At what pressure does the lattice parameter c of Co8Si3Ge5 (R3) reach 15.7254 Å, within 0.0100 Å? Calculations with PBE in GPAW 26.7.0 answer this. We may pick from 0, 3, 6 and 9 GPa. No other setting can be run.

The search begins at 0 GPa, with a result of 15.8829 Å. Our value is too high. Because pressure usually shortens the lattice parameters, the search moves toward 6 GPa. That run gives 15.7210 Å. The result matches 15.7254 Å within the tolerance. We stop here. Between the runs, an interpolation puts exactly 15.7254 Å at about 5.84 GPa.